Out of 13 crystals of space group C2, I looked for one with a formation energy of -1.0691 eV/atom, within 0.1000 eV/atom. Each candidate was calculated in turn using PBEsol in ABINIT 10.8.3. The mean atomic mass of each candidate is already known and is listed in the table below.

```json
[
  {"candidate": "LuYMg", "mean atomic mass (u)": 96.1},
  {"candidate": "Ge3SnO8", "mean atomic mass (u)": 38.7},
  {"candidate": "Si3SnO8", "mean atomic mass (u)": 27.6},
  {"candidate": "Hf3Si3N8", "mean atomic mass (u)": 52.3},
  {"candidate": "NaLi3Al4O8", "mean atomic mass (u)": 17.5},
  {"candidate": "Al2Ga2Bi2SbP", "mean atomic mass (u)": 95.5},
  {"candidate": "TeSe", "mean atomic mass (u)": 103.3},
  {"candidate": "WGe3O8", "mean atomic mass (u)": 44.1},
  {"candidate": "Na3LiAl4O8", "mean atomic mass (u)": 19.5},
  {"candidate": "NaV2BiO7", "mean atomic mass (u)": 40.5},
  {"candidate": "Sb4Te3Se3", "mean atomic mass (u)": 110.7},
  {"candidate": "TaNb3Sb4", "mean atomic mass (u)": 118.3},
  {"candidate": "Zr3Si3N8", "mean atomic mass (u)": 33.6}
]
```

Earlier results for crystals of space group C2 show that those with a higher mean atomic mass mostly have a higher formation energy, and this was used to guide the choice of candidates.

1. First, NaV2BiO7 was calculated, and the result is -2.1611 eV/atom.
2. The result falls short of the target, so Al2Ga2Bi2SbP was chosen for its higher mean atomic mass (95.5 u). It gives -0.0637 eV/atom.
3. The value is above the target, so the next candidate has a lower mean atomic mass. This is Hf3Si3N8 (52.3 u), which gives -1.3455 eV/atom.

The closest result obtained was -1.3455 eV/atom, for Hf3Si3N8. According to the trend in the results and the guiding rule, a mean atomic mass between 52.3 u and 95.5 u would be needed, but no candidate left to try had a value in that range, and so the search was brought to an end at this point.